Searching crystals that contain nitrogen for a given density

Which of 12 crystals that contain nitrogen has a density of 3.78 g/cm³, within 0.30 g/cm³? The density is calculated with PBEsol in VASP, one candidate at a time.

Known mean atomic mass of the candidates:

\begin{tabular}{lr}
\hline
candidate & mean atomic mass (u) \\
\hline
GaInSbN (Pmn2\_1) & 80.08 \\
Rb2Ti2Cu2P3N (Fmm2) & 50.07 \\
ZrNb2N3 (P-3m1) & 53.18 \\
BaCN2 (R-3m) & 44.34 \\
La2Lu2N3F3 (Pm) & 72.68 \\
ZrHf2TiN4 (I4/mmm) & 69.01 \\
Hf3CrN4 (P4/mmm) & 80.44 \\
YAlInN3 (Amm2) & 45.45 \\
HfMo2N3 (P-3m1) & 68.74 \\
Nb3CN2 (Immm) & 53.12 \\
Cd2SiGeN4 (P2\_1) & 47.70 \\
NiN2O6 (Pa-3) & 20.30 \\
\hline
\end{tabular}

For crystals that contain nitrogen, earlier results link a higher mean atomic mass to a higher density in most cases, which helps pick the next candidate. The search starts with La2Lu2N3F3, which gives 7.83 g/cm³. Since the value is too high, Cd2SiGeN4 is tried next for its lower mean atomic mass of 47.70 u. It gives 6.36 g/cm³. Above the target. BaCN2 has a lower mean atomic mass, 44.34 u, and gives 3.70 g/cm³. That matches 3.78 g/cm³ within the tolerance. The search stops after three runs.